Sought here is the share of Mg replaced by Li at which MgAg (CsCl type) attains a heat capacity at 300 K of 24.40 J/(K·mol of atoms), within 0.05 J/(K·mol of atoms), as calculated with PBEsol in VASP. For this search, the permitted settings are 0, 33.3, 66.7 and 100 % and no others.

The first run, at 100 %, gives 23.67 J/(K·mol of atoms). Because the opening run already used the outermost setting and came out too low, the search could move in one direction only. The next run used 33.3 %, with the result 24.40 J/(K·mol of atoms). With this, the search is complete after two runs.